### A search among crystals that contain germanium for a chosen formation energy

Among 15 crystals that contain germanium, which one has a formation energy of -1.57 eV/atom to within 0.08 eV/atom? We calculate the formation energy with vdW-DF-C09 in SIESTA, taking one candidate at a time.

The table below lists the volume per atom of each candidate, as known from earlier calculations.

| candidate | structure | volume per atom (Å³) |
|---|---|---|
| GeBiSbS4 | I-4m2 | 23.9 |
| SiGePb2O8 | C2/m | 11.5 |
| TiGe | NiAs type | 17.7 |
| SrCaGe | Pnma | 29.7 |
| GeBi2Te3Se | R3m | 31.0 |
| GeS | zinc blende | 27.9 |
| Pd3Pt2IrGe3 | Pm | 15.2 |
| LaNi2Ge2 | I4/mmm | 17.1 |
| SiGe5N8 | Pm | 12.3 |
| TiGe2O6 | C2/c | 12.9 |
| SiGeSn2O8 | C2/m | 10.7 |
| Li2GeTe3 | Imm2 | 30.4 |
| GeBiSbTe4 | I-4m2 | 32.6 |
| Ge3Te2Se | P3m1 | 25.9 |
| ScGe2SbTe5 | P3m1 | 29.0 |

Among crystals that contain germanium, a larger volume per atom mostly goes with a higher formation energy, as earlier results show. This tells us which candidates to try first.

The search opens with Ge3Te2Se, which gives -0.19 eV/atom.

The result lies above the target, and we therefore turn to a crystal with a smaller volume per atom: SiGePb2O8, whose volume per atom is 11.5 Å³. It gives -1.54 eV/atom.

With this value inside the tolerance, the search is complete after two runs, and this crystal is the one sought.